An ionisation energy of 5.3 eV, with a tolerance of 0.2 eV, is to be found among 8 films that contain carbon. Each candidate is calculated separately with PBE in CP2K. Geometries were taken from a previous relaxation with r2SCAN. Values of band gap known from earlier calculations are listed below for each candidate:

| candidate | crystal structure | film | band gap (eV) |
|---|---|---|---|
| Ag2CO3(001) | P2_1/m | 4.9 Å | 1.5 |
| MgC2(001) | I4/mmm | 16.9 Å | 2.1 |
| KCSN(010) | Pbcm | 16.4 Å | 4.2 |
| Rb2PtC2(11-20) | P-3m1 | 5.5 Å | 0.6 |
| Rb2PdC2(11-20) | P-3m1 | 5.3 Å | 0.9 |
| KSrCO3F(11-20) | P-6m2 | 13.1 Å | 3.6 |
| BaCSNCl(010) | P2_1/m | 4.6 Å | 4.2 |
| Na2PdC2(11-20) | P-3m1 | 4.5 Å | 1.3 |

Since earlier results for films that contain carbon show that a higher ionisation energy is mostly found together with a larger band gap, the candidates were chosen accordingly.

Starting with Rb2PdC2(11-20), a value of 1.5 eV is found. As the result is below the target, KSrCO3F(11-20) was chosen next for its larger band gap (3.6 eV). This gives 5.4 eV. This crystal meets the tolerance and is the one that was looked for.